The aim is to find, among 17 crystals of four elements, one with a volume per atom of 13.9 Å³ to within 0.7 Å³. Candidates are calculated one after another using PBEsol in VASP 6.6.1. Known values of the mean atomic mass for all candidates appear in the table below.

| candidate | mean atomic mass (u) |
|---|---|
| Na4CrSO8 (Amm2) | 21.71 |
| BiAsPI (P3m1) | 110.44 |
| SrZnCdAs2 (P3m1) | 83.05 |
| AlB3Sb2N2 (P3m1) | 41.37 |
| Mg3ZnSe2S2 (P3m1) | 45.04 |
| MgIn2GeO6 (P4/mmm) | 42.26 |
| Sr2Hf2SiCl5 (Immm) | 73.76 |
| CsLi2CuO2 (I4/mmm) | 40.39 |
| Cd2Ge2TeS3 (Pmmm) | 74.23 |
| LaNdCrO4 (I4mm) | 57.02 |
| In8Sb4As3P (P3m1) | 103.83 |
| AlGa5Sb3As3 (R3) | 80.47 |
| Tl2FeGeTe4 (I-42m) | 130.95 |
| TaNb2CN2 (Amm2) | 67.80 |
| Al3B3AsN5 (Cm) | 21.53 |
| InNi2CuSb (P3m1) | 83.50 |
| CoNi2PtSi4 (Pm) | 60.47 |

Earlier results for crystals of four elements show that those with a higher mean atomic mass mostly have a larger volume per atom, and this guides the choice.

The search starts with Mg3ZnSe2S2, whose volume per atom is found to be 23.4 Å³. Since the result exceeds the target, the next candidate is Al3B3AsN5, with a lower mean atomic mass of 21.53 u. Its result is 10.5 Å³. According to a linear estimate from the last two results, the target corresponds to a mean atomic mass of about 27.73 u. The nearest remaining candidate is Na4CrSO8, at 21.71 u, which yields 13.1 Å³. A higher mean atomic mass is needed after this low result, and CsLi2CuO2, at 40.39 u, is calculated next, giving 14.1 Å³. This crystal is therefore the one sought, and the search ends.